This section describes a search over 15 crystals that contain iron. The target is a volume per atom of 20.32 Å³, with a tolerance of 0.30 Å³, and each volume per atom is computed with PBE+U in VASP, one candidate at a time.

Below are the candidates together with their known mean atomic mass.

<table>
<tr><th>candidate</th><th>structure</th><th>mean atomic mass (u)</th></tr>
<tr><td>Li3ZnFe4O8</td><td>P-1</td><td>27.3</td></tr>
<tr><td>V2Fe7Pb4O17</td><td>P1</td><td>53.1</td></tr>
<tr><td>Mg2FeNi3O8</td><td>R-3m</td><td>29.2</td></tr>
<tr><td>V3Fe2PbO8</td><td>Ama2</td><td>42.8</td></tr>
<tr><td>Na4Cr3Fe3O12</td><td>F222</td><td>27.6</td></tr>
<tr><td>Eu2DyFe6Sn5</td><td>Immm</td><td>99.6</td></tr>
<tr><td>CdFeCoO4</td><td>Imma</td><td>41.6</td></tr>
<tr><td>Tl2FeCoF7</td><td>Imma</td><td>59.7</td></tr>
<tr><td>FeMoPbO5</td><td>P-1</td><td>54.9</td></tr>
<tr><td>Mg2FeOF4</td><td>Cmcm</td><td>24.6</td></tr>
<tr><td>Rb2FeCuF6</td><td>I4/mmm</td><td>40.4</td></tr>
<tr><td>RbFeS2O8</td><td>P-3m1</td><td>27.8</td></tr>
<tr><td>SrFeF4</td><td>Cmc2_1</td><td>36.6</td></tr>
<tr><td>CsFe2P6O18</td><td>Cm</td><td>26.6</td></tr>
<tr><td>NaMnFeF6</td><td>P321</td><td>27.5</td></tr>
</table>

Earlier results suggest a useful rule for crystals that contain iron: those with a higher mean atomic mass mostly have a larger volume per atom. The search followed this rule.

We start with Tl2FeCoF7, which gives 16.16 Å³. Too low, so we move to a higher mean atomic mass. The candidate Eu2DyFe6Sn5 has 99.6 u and gives 20.36 Å³. Since this crystal meets the target, we stop here.